The task in this exercise is to find the pressure that brings the Fermi velocity of Nb (bcc) to 5.95 ×10⁵ m/s, to within 0.01 ×10⁵ m/s, using PBE as implemented in Elk. Before these calculations, all structures were relaxed with a different method, PBEsol. Calculations are available only at the following settings: 0, 2, 4 and 6 GPa.

A first calculation at 0 GPa returns 5.77 ×10⁵ m/s.

Here the first result is too low, and it came from an extreme setting. That leaves settings on one side only. Taking 4 GPa next, we obtain 5.89 ×10⁵ m/s.

Fitting a straight line to the last two results puts the target at roughly 6.0 GPa. Running at 6 GPa, the nearest setting, gives 5.95 ×10⁵ m/s.

So 6 GPa is the answer, giving 5.95 ×10⁵ m/s.